The question addressed was which of 8 crystals of four elements would have a minimum direct gap of 0.79 eV with a tolerance of 0.10 eV. Calculations with MS2 in GPAW were performed on one candidate at a time. Before these calculations, the structures were relaxed with PBEsol. The following table gives the mean atomic mass of each candidate, which was known before the search began.

```
candidate,mean atomic mass (u)
ZnAl4CdO8 (F-43m),29.55
LuYMgO4 (I4mm),50.31
Al3GaSbAs3 (Pmm2),62.15
ZnCd2Te2Se (P3m1),104.06
AlGa7Sb2P6 (Pm),59.03
SiGeSn2O8 (P2/m),38.84
Ta2NbSbO10 (Pm),52.61
ScAlInN3 (P3m1),38.13
```

Earlier results for crystals of four elements showed that those with a higher mean atomic mass mostly had a smaller minimum direct gap, and this guided the choice of candidates.

The first candidate was ScAlInN3, whose minimum direct gap came out as 2.64 eV. The value lay above the target, so the search moved to a higher mean atomic mass. For Al3GaSbAs3, with 62.15 u, the calculation gave 1.27 eV. As the value exceeded the target, the next candidate was ZnCd2Te2Se, whose mean atomic mass was higher at 104.06 u. The result was 0.43 eV. After three runs, the search was closed without a result. The rule that guided it, applied to the values already obtained, called for a mean atomic mass between 62.15 u and 104.06 u. No candidate that remained untried fell within these bounds, and the nearest value found was 0.43 eV, for ZnCd2Te2Se.